For TaNbAsP (Imm2), the biaxial strain in the (001) plane is varied until the mean nearest-neighbour distance reaches 2.540 Å within 0.001 Å. Each run is a PBE calculation in CP2K 2026.2. At present, the runs are limited to -3, -2, -1 and 0 %.

At 0 %, the starting run gives 2.568 Å.

It is known that stretching a crystal usually moves its atoms apart. With the current value too high, the next setting is -1 %, and it gives 2.558 Å.

By a linear estimate from the last two runs, the target lies at about -2.8 %. Running at -3 %, the nearest available setting, gives 2.540 Å.

That result is close enough to 2.540 Å, and the search stops after three runs.